The question was which of 9 crystals that contain magnesium would reach a minimum direct gap of 0.57 eV, to within 0.10 eV. To answer it, the minimum direct gap was calculated for one candidate after another with PBEsol, using VASP. The mean atomic mass of each candidate was already known and is listed in the following table.

| candidate | mean atomic mass (u) |
|---|---|
| Mg2HgTe2S (P3m1) | 89.41 |
| MgSiAsP (I2_12_12_1) | 39.57 |
| Mg2Zn2Te3Se (Fmm2) | 80.14 |
| Mg3Zn5O8 (Cm) | 32.99 |
| Mg3Pb2SeS4 (Imm2) | 69.45 |
| Mg2ZnCd3O6 (P2/m) | 45.60 |
| CsMgF3 (cubic perovskite) | 42.84 |
| Mg3ZnO4 (P4/mmm) | 25.29 |
| Mg4ZnO5 (C2/m) | 24.26 |

Earlier results for crystals that contain magnesium showed that those with a higher mean atomic mass mostly had a smaller minimum direct gap, and this was used to guide the choice of candidates. I started with Mg4ZnO5, which gave 3.85 eV. To bring the value down, a candidate with a higher mean atomic mass was needed. The choice was Mg3Pb2SeS4, at 69.45 u, and its result was 1.25 eV. A straight line through the last two results put the target at a mean atomic mass of about 81.27 u. Of the remaining candidates, Mg2Zn2Te3Se came closest, with 80.14 u, and it gave 1.44 eV. For Mg2Zn2Te3Se, the result went the wrong way, against the rule of thumb. The mean atomic mass was therefore not the whole story, and the search continued. Because the result was too high, the search turned to a higher mean atomic mass. Mg2HgTe2S, with a mean atomic mass of 89.41 u, gave 0.62 eV. The result was within the tolerance, so this crystal was the one looked for.